Searching films that contain lead for a target surface energy

Goal: among 8 films that contain lead, one with a surface energy of 1.07 J/m², within 0.02 J/m². The surface energy is calculated per candidate with MACE-MPA-0+D3(BJ) in MACE. Known values of the mean nearest-neighbour distance from earlier calculations are given for all candidates in the table below.

```
candidate	crystal structure	film	mean nearest-neighbour distance (Å)
ZrTiPb2O6(010)	Amm2	16.1 Å	2.0485
ZnPbO2(010)	P2_1/m	5.5 Å	1.9521
MgPbO3(11-20)	R3c	5.4 Å	2.0744
Na2PbO2(010)	P2_12_12_1	6.8 Å	2.2090
CdPbSeS(11-20)	R3m	6.1 Å	2.6190
SiPbO4(100)	Pmn2_1	4.5 Å	1.8322
Si3Ge6SnPb2(10-10)	P31m	6.2 Å	2.4670
PbSbS2Br(100)	C2/m	13.7 Å	2.6665
```

The search is guided by earlier results for films that contain lead: where the mean nearest-neighbour distance is larger, the surface energy is mostly lower.

1. Starting with Si3Ge6SnPb2(10-10), we get 0.64 J/m².
2. Since the value is below the target, the next choice is MgPbO3(11-20), whose mean nearest-neighbour distance is smaller at 2.0744 Å. The result is 1.32 J/m².
3. A straight line through the last two results puts the target at a mean nearest-neighbour distance of about 2.2187 Å. Of those left, Na2PbO2(010) comes nearest (2.2090 Å), and it gives 1.07 J/m².

With this result the target of 1.07 J/m² is met, and the search among the crystals is complete.